# Screening crystals that contain oxygen for a target minimum direct gap

The question is which of 9 crystals that contain oxygen has a minimum direct gap of 3.3 eV, within 0.2 eV. I calculate the minimum direct gap for one candidate at a time with GLLB-SC in GPAW 26.7.0. The geometries had been relaxed with PBEsol before I ran these calculations. For every candidate I already have the mean atomic mass:

```
candidate          mean atomic mass (u)
HfSiO4 (I4_1/amd)                    45
Cs2PNO6 (Pm)                         41
Li2NbAsO6 (R3)                       28
InAgO2 (R-3m)                        64
Bi2O3 (Fdd2)                         93
TiO2 (C2/m)                          27
Ag2O3 (Fdd2)                         53
HfZn2GeO6 (R3)                       48
MgSnB2O6 (R-3)                       26
```

Guide for the search: among crystals that contain oxygen, earlier results show that a higher mean atomic mass mostly comes with a smaller minimum direct gap.

1. For the first candidate, TiO2, the result is 5.2 eV.
2. The last value is too high. I continue with HfSiO4, whose mean atomic mass of 45 u is higher, and get 9.0 eV.
3. The result for HfSiO4 moved away from the target, against the rule of thumb. The mean atomic mass is clearly not all that counts. I continue the search. Since the result exceeds the target, I choose Bi2O3, with a higher mean atomic mass of 93 u. It yields 3.4 eV.

This is the crystal sought. The search is complete.